Candidates from 12 crystals that contain sulfur are calculated one by one with PBE+D3(BJ) in VASP 6.6.1 until one has a density of 7.18 g/cm³ within 0.10 g/cm³. The known mean atomic mass of the candidates is as follows:

```
candidate    structure  mean atomic mass (u)
Hf2Pt3Se8S2      P-3m1                 109.2
Ta3MoS8             Cm                  74.6
Mo4Te2Se5S        P3m1                  88.8
SnTeS             P3m1                  92.8
Zr2Se3S           P3m1                  75.2
TiSnS4           P-3m1                  49.1
Ga4Hg4Se7S        P3m1                 104.1
VPtSe2S2          C2/m                  78.0
Al6Te2Se3S          Cm                  57.2
Ge4Te3S5            Pm                  69.5
Zn4TeSe2S         P3m1                  72.4
As3Se2S          P-3m1                  69.1
```

For crystals that contain sulfur, earlier results indicate that the density is mostly higher where the mean atomic mass is higher. This guides the choice. Ta3MoS8 comes first and gives 6.77 g/cm³. The value falls short of the target, so VPtSe2S2, with a higher mean atomic mass of 78.0 u, comes next and gives 6.89 g/cm³. Too low. The next candidate has a higher mean atomic mass: Mo4Te2Se5S, at 88.8 u, gives 7.22 g/cm³. The search therefore ends here, with this crystal as the one sought.